**Selecting from crystals of space group P6/mmm by mean nearest-neighbour distance**

This example searches 8 crystals of space group P6/mmm for a mean nearest-neighbour distance of 1.6322 Å, within 0.0100 Å. Using UPET with PET-OMat-S, we calculate the candidates one by one. The following table lists the candidates together with their mean atomic mass, which is already known.

| candidate | mean atomic mass (u) |
|---|---|
| CaZrIr6Si4 | 116.4 |
| ZrFe6Ge6 | 66.3 |
| TiFe6Ge6 | 63.0 |
| HfFe6Ge6 | 73.0 |
| LaGe2 | 94.7 |
| NdPt5 | 186.6 |
| RbC8 | 20.2 |
| TmCo3Ag2 | 93.6 |

In earlier results for crystals of space group P6/mmm, the mean atomic mass and the mean nearest-neighbour distance have mostly risen together, so that a higher mean atomic mass usually means a larger mean nearest-neighbour distance. We follow this pattern when choosing the next candidate.

For the first candidate, TmCo3Ag2, the mean nearest-neighbour distance is 2.6210 Å. This is too high, so a crystal with a lower mean atomic mass comes next: RbC8, with 20.2 u. It gives 1.6367 Å. This matches the target within the tolerance, so this crystal is the one we were looking for.